The goal is a density of 4.775 g/cm³, within 0.010 g/cm³, for NbWO5 (I4mm). The setting to adjust is the pressure, and each run uses PBEsol in VASP. Keep in mind that calculations are possible at 0, 1.5, 3, 4.5 and 6 GPa only.

The first run, at 0 GPa, gives 4.622 g/cm³. So far the result is too low, and it is known that pressure raises the density. The search therefore continues with 1.5 GPa and obtains 4.672 g/cm³.

The last two runs, joined by a straight line, point to about 4.6 GPa. At 4.5 GPa, the nearest setting available, the result is 4.773 g/cm³. That is close enough to 4.775 g/cm³ to lie within the tolerance, so the search stops after three runs.